### Finding the shear strain between [11-20] and [1-100] that gives Al2O3 (R-3c) a wanted mean nearest-neighbour distance

Here we search for the shear strain between [11-20] and [1-100] that gives Al2O3 (R-3c) a mean nearest-neighbour distance of 1.8655 Å, within 0.0004 Å, using SevenNet-l3i5 in SevenNet. Only the settings 0, +0.75, +1.5 and +2.25 % are available for runs.

Start with +1.5 %: the result is 1.8681 Å.

The result lies above the target. A second run at +0.75 % shows which way to go: it gives 1.8708 Å.

From the last two runs, a linear estimate puts the target at about +2.22 %. At +2.25 %, the nearest available setting, the result is 1.8655 Å.

This is within the tolerance, so the search stops here.